# Dependence of the density of YSc5N6 (P-3m1) on biaxial strain in the (0001) plane

At what biaxial strain in the (0001) plane does the density of YSc5N6 (P-3m1) reach 4.784 g/cm³ within 0.020 g/cm³? Runs with PBEsol in VASP settle this. Calculations are available only at -2.4, -1.2, 0, +1.2 and +2.4 %, so the answer must be chosen from these settings.

The first run, at 0 %, gives 4.709 g/cm³. Because stretching a crystal usually lowers its density, a value that is too low calls for a move to -2.4 %. That setting gives 4.888 g/cm³. From a linear estimate based on the last two runs, the target should lie near -1.0 %. The run at -1.2 %, the nearest available setting, gives 4.797 g/cm³. With this result inside the tolerance, the search stops.